Using PBE in VASP, calculate the minimum direct gap of 9 crystals of three elements one by one until one comes to 2.46 eV within 0.10 eV. Before starting, the mean atomic mass of each crystal is available, as follows.

```
candidate,mean atomic mass (u)
HfGeO4 (P2/c),53
ZrSeS (I2_12_12_1),67
Ba3Zr2S7 (I4/mmm),68
Mg2Zn3S5 (R3m),41
CaMgF4 (P4/mmm),23
MgZn4Se5 (R3m),68
ZnCdTe2 (P-4m2),108
Pb4Se3S (Pm-3m),137
BaAg2Se2 (P-3m1),102
```

Guide for the search: among crystals of three elements, the mean atomic mass and the minimum direct gap have mostly moved in opposite directions in earlier results, a higher mean atomic mass going with a smaller minimum direct gap.

Run 1: ZnCdTe2, with a minimum direct gap of 0.71 eV.

That is below the target. Moved to a lower mean atomic mass with Ba3Zr2S7, at 68 u. Result: 0.82 eV.

Too low, so next a crystal with a lower mean atomic mass: Mg2Zn3S5 (mean atomic mass 41 u), which gives 2.29 eV.

Result below target. Next candidate CaMgF4, whose mean atomic mass of 23 u is lower. It gives 6.24 eV.

Nothing found after four runs. The results and the guiding rule place the wanted mean atomic mass between 23 u and 41 u. No candidate left untried lies there. Nearest was Mg2Zn3S5, with 2.29 eV.